This search finds the share of Zr replaced by Hf for which ZrSe2 (Pca2_1) reaches a volume per atom of 23.21 Å³, with a tolerance of 0.03 Å³. Runs use r2SCAN in VASP. The available settings are limited to 0, 25, 50, 75 and 100 %. No other values can be run.

The search begins at 0 %, with a result of 23.37 Å³. The first run already used a setting at the end of the range, and its value came out too high. That leaves only the settings on one side of it, so the next run uses 50 %. It gives 23.07 Å³. A linear estimate from the last two runs puts the target at about 27 %. The run at 25 %, the closest setting, gives 23.21 Å³. That meets the target within the tolerance. The search stops here after three runs.

For reference, the runs described above are tabulated below in chronological order.

```
share replaced (%)  volume per atom (Å³)
0                                  23.37
50                                 23.07
25                                 23.21
```